Looking through crystals of four elements for a given minimum direct gap

We have 11 crystals of four elements and want one whose minimum direct gap is 1.02 eV, give or take 0.08 eV. We calculate the minimum direct gap for one candidate after another with MS2 in VASP. Before these calculations, we relax the crystal structures with a different method, r2SCAN.

We already know the mean atomic mass of every candidate, so we list it here:

\begin{tabular}{lrr}
\hline
candidate & structure & mean atomic mass (u) \\
\hline
RbSn2Sb3O12 & R-3 & 48.9 \\
YScInN3 & C2/m & 48.5 \\
CdPbTeSe & R3m & 131.5 \\
AlGa2In2P5 & R3m & 55.1 \\
Al4Sb2AsP & Cm & 57.2 \\
Zr2HfTiO8 & P-1 & 44.7 \\
Zn6Te4SeS & C222 & 84.5 \\
BaSrTi2O6 & P4/mmm & 41.7 \\
RbSn2P3O12 & R-3 & 33.8 \\
Cu4SiGeS6 & P1 & 45.6 \\
BeAg2SnS4 & I-42m & 59.0 \\
\hline
\end{tabular}

We lean on a trend from earlier results. In crystals of four elements, the ones with a higher mean atomic mass mostly show a smaller minimum direct gap, and that tells us where to look. The first candidate is AlGa2In2P5, which gives 1.34 eV. Too high. We move to a higher mean atomic mass and take BeAg2SnS4, whose mean atomic mass is 59.0 u. It gives 0.73 eV. That lands too low. We choose Al4Sb2AsP, which has a lower mean atomic mass of 57.2 u, and get 0.99 eV. That matches what we want, so this crystal is our answer.